The aim is to find the thickness of a film with (0001) faces at which Rb3Sb (P6_3/mmc) has a minimum direct gap of 0.389 eV, to within 0.008 eV. The runs use PBEsol in Quantum ESPRESSO. Only a fixed set of settings can be run here: 5.6, 11.1, 16.7 and 22.3 Å.

Run one is at 11.1 Å and yields 0.477 eV. The value is above the target. To see which way the setting acts, we try 16.7 Å and get 0.420 eV. Closer, but not there yet. We continue to 22.3 Å and get 0.391 eV. That matches 0.389 eV within the tolerance, so no more runs are needed.